Target: a volume per atom of 30.722 Å³ (tolerance 0.020 Å³) for Mg3FeTe4 (P-4m2), to be reached by adjusting the biaxial strain in the (110) plane. Method LDA, code VASP 6.6.1. Runs are possible at 0, +1.2, +2.4 and +3.6 % only.

Starting at 0 % gives 30.226 Å³. The result so far is too low, and stretching a crystal usually gives it more volume. This points to +2.4 %. Result: 30.584 Å³. A linear estimate from the last two runs puts the target near +3.3 %. The next run is at +3.6 %, the closest setting available, and gives 30.709 Å³. That meets the target of 30.722 Å³. Search complete.

All runs from the text above, in order of execution, are collected in the table below.

| strain (%) | volume per atom (Å³) |
|---|---|
| 0 | 30.226 |
| 2.4 | 30.584 |
| 3.6 | 30.709 |